For HfSnSe4 (P-4m2), the pressure giving a lattice parameter a of 4.580 Å, within 0.002 Å, is located through PBE calculations in CP2K. The available settings are limited to 0, 0.5, 1, 1.5 and 2 GPa. No other values can be run.

The first run, at 0 GPa, gives 4.613 Å. Pressure usually shortens the lattice parameters. As the value is too high, 1 GPa is the next setting to try. It gives 4.596 Å. A straight line through the last two runs reaches the target near 1.94 GPa. The nearest available setting, 2 GPa, gives 4.580 Å. The target is met within the tolerance, which ends the search.